### Biaxial strain in the (110) plane as a route to a target volume per atom in TiCo2Sn (Heusler)

At which biaxial strain in the (110) plane does the volume per atom of TiCo2Sn (Heusler) reach 13.910 Å³, within 0.050 Å³? Calculations with PBEsol in VASP 6.6.1 answer this. The available settings are -1.5, 0, +1.5 and +3 %, and no others can be run.

Starting at 0 %, the calculation gives 13.525 Å³. The current result is too low, and stretching a crystal usually gives it more volume. The search therefore continues with +1.5 %, which gives 13.769 Å³.

Drawing a straight line through the last two results puts the target near +2.4 %. The next run is at +3 %, the nearest setting available, and gives 14.011 Å³. Among the available settings, none hits the target. The results for +1.5 % and +3 % bracket 13.910 Å³, and these two settings are neighbours. The better of them is +3 %, with 14.011 Å³. By linear interpolation, the target would be reached at roughly +2.4 %.

The runs above are gathered in one table, in the order of calculation.

| strain (%) | volume per atom (Å³) |
|---|---|
| 0 | 13.525 |
| 1.5 | 13.769 |
| 3 | 14.011 |